We search 13 crystals of space group Pnma for a band gap of 5.027 eV, within 0.200 eV. Each candidate needs its own calculation. These use SCAN in VASP 6.6.1. Before these calculations, all structures were relaxed with PBE. The table below lists the candidates with their known mean atomic mass.

```
candidate,mean atomic mass (u)
Pt2Ge,154
HfO2,70
PdGe,90
YScO3,36
CrAs,63
SrCO3,30
Co2Ge,63
Bi2Te3,160
MgCO3,17
BaCO3,39
Pd2Ge,95
Bi2Se3,131
TiNiSi,45
```

The choice is guided by earlier results for crystals of space group Pnma. In those, the mean atomic mass and the band gap mostly move in opposite directions. A higher mean atomic mass therefore points to a smaller band gap. TiNiSi is calculated first. Its band gap is 0.000 eV. The last result is too low. We therefore try MgCO3, whose mean atomic mass of 17 u is lower. This gives 5.233 eV. By a straight line through the last two results, we need a mean atomic mass of about 18 u. SrCO3 has 30 u, the nearest value left. Its result is 5.096 eV. The tolerance is met. We have found the crystal we were looking for.